### Adjusting the pressure to obtain the required lattice parameter a in ZnS (P6_3mc)

The aim is to find the pressure at which the lattice parameter a of ZnS (P6_3mc) reaches 3.8223 Å, to within 0.0030 Å. This is answered with Stillinger-Weber calculations in LAMMPS. It should be borne in mind that the workflow permits runs at 0, 1.5, 3 and 4.5 GPa alone.

At 4.5 GPa, the starting point, the result is 3.7697 Å. It is known that pressure usually shortens the lattice parameters. With the present value too low, the search therefore moves to 3 GPa, which returns 3.7838 Å. A straight line through the last two runs reaches the target at about −1.1 GPa. The nearest available setting is 0 GPa, which gives 3.8222 Å. This is within tolerance of the target, so the search ends here.

For reference, the runs are summarised below in the sequence in which they were made.

| pressure (GPa) | a (Å) |
|---|---|
| 4.5 | 3.7697 |
| 3 | 3.7838 |
| 0 | 3.8222 |